The question for Rb2S (antifluorite) is which pressure gives a volume per atom of 32.780 Å³ within 0.400 Å³. Runs with PET-MAD-S 1.6+D3(BJ) in UPET 0.3.1 settle it. The available runs cover 0, 2, 4 and 6 GPa and no other settings.

We start at 0 GPa and obtain 37.963 Å³. Setting 4 GPa is tried next and gives 32.609 Å³. The choice follows from the last result being too high, since pressure lowers the volume per atom. With this, the target is met and the search is complete. By interpolation, the setting for exactly 32.780 Å³ lies near 3.87 GPa.